The task is to find a crystal with a minimum direct gap of 2.595 eV, within 0.100 eV, among 15 crystals that contain gallium. Calculations run one by one with r2SCAN in VASP. The mean nearest-neighbour distance of each candidate is known from earlier calculations. The table below lists them.

```
candidate,mean nearest-neighbour distance (Å)
AlGa4InAs6 (P3m1),2.47
Al3Ga2As3P2 (R3m),2.40
AlGaBiAs (I2_12_12_1),2.54
Al2Ga2SbP3 (Pm),2.40
GaBSbAs (R3m),2.23
GaInCu2Se4 (I-4),2.44
Y3Sc2GaN6 (Cm),2.23
Sc3Al3Ga2P8 (Cmm2),2.41
Al3Ga5C6 (Pm),1.99
Ga2CuAsS2 (I-4m2),2.33
Li2GaBiO4 (P-3m1),1.89
AlGaB2N4 (R3m),1.66
YAl4Ga3N8 (Cm),1.92
Ga7As6P (R3),2.42
Sc2GaN3 (P6_3/mmc),2.09
```

The search relies on earlier results for crystals that contain gallium. In these, the minimum direct gap is mostly smaller where the mean nearest-neighbour distance is larger.

1. The first candidate is Sc2GaN3. Its minimum direct gap comes out as 1.866 eV.
2. The value is too low, so the search moves to a smaller mean nearest-neighbour distance. Li2GaBiO4 has 1.89 Å, and its result is 2.590 eV.

With 2.590 eV, Li2GaBiO4 meets the target. Two runs were needed.